Task: find which of 10 crystals that contain niobium has a band gap of 0.48 eV, within 0.09 eV. The band gap is calculated for one candidate at a time with PBE in Quantum ESPRESSO 7.5.

The mean nearest-neighbour distance of every candidate is known from earlier calculations and is listed below.

| candidate | mean nearest-neighbour distance (Å) |
|---|---|
| AgNbO3 (R3c) | 2.0046 |
| LiNbS2 (P6_3/mmc) | 2.5168 |
| NbAlO4 (Cmc2_1) | 1.8423 |
| TaNbP2 (P4/mmm) | 2.5309 |
| NbAl2Ni (Heusler) | 2.6688 |
| NbW4 (R-3m) | 2.7621 |
| TiNbVN3 (P3m1) | 2.1331 |
| NbAlPb2O6 (Pmm2) | 2.0404 |
| NbW (CsCl type) | 2.8051 |
| NbGaSn2O6 (P4/mmm) | 2.1213 |

In earlier results on crystals that contain niobium, mean nearest-neighbour distances and band gaps mostly move in opposite directions, a larger mean nearest-neighbour distance going with a smaller band gap. The search relies on this.

1. NbAlPb2O6 comes first and gives 1.85 eV.
2. The result lies above the target, so the search moves to a larger mean nearest-neighbour distance. LiNbS2, at 2.5168 Å, gives 0.69 eV.
3. The linear estimate from the last two results is a mean nearest-neighbour distance of about 2.6030 Å. The closest candidate left is NbAl2Ni, at 2.6688 Å, which gives 0.00 eV.
4. From a straight line through the last two runs, the target lies near a mean nearest-neighbour distance of 2.5631 Å. TaNbP2 (2.5309 Å) is nearest among the rest and gives 0.00 eV.

After four runs, the search stops with no crystal found. The results and the guiding rule place the required mean nearest-neighbour distance between 2.5168 Å and 2.5309 Å. None of the remaining candidates lies there, and the nearest value obtained is 0.69 eV, for LiNbS2.